At which biaxial strain in the (0001) plane does the in-plane stress of TaV4WC6 (P-6) come to −4.735 GPa, within 1.000 GPa? This was determined from PET-OMat-S calculations in UPET. Within this study, runs can be made at -1.6, -0.8, +0.8 and +1.6 % and at no other setting.

A first calculation at +0.8 % results in 4.712 GPa. At this stage the result was too high. It is known that more stretching needs more tensile stress, so −0.8 % was chosen next, giving −4.820 GPa. With −4.820 GPa at −0.8 %, the search ends after two runs.